I ask at which biaxial strain in the (110) plane the minimum direct gap of In2CdO4 (spinel) reaches 0.850 eV, within 0.009 eV, and answer this with PBE calculations in VASP. For this question I was limited to 0, +0.75, +1.5 and +2.25 %.

A first calculation at 0 % results in 0.955 eV.

I began at an extreme of the setting range and obtained a value above the target. That left settings on one side only, and I continued with +1.5 %, which yielded 0.848 eV.

This matches the target of 0.850 eV within the tolerance, so I stopped the search after two runs.

An interpolation between the runs places exactly 0.850 eV near +1.472 %.